This search seeks the pressure at which the lattice parameter b of La2YScO6 (Amm2) equals 9.15 Å within 0.02 Å, computed with PBEsol in SIESTA 5.4.2. The accessible settings are restricted to 0, 5, 10 and 15 GPa.

A first calculation at 0 GPa yields 9.28 Å. The current value is too high, and pressure usually shortens the lattice parameters. The search therefore moves to 5 GPa, with 9.16 Å. With this result within tolerance, the search for 9.15 Å ends.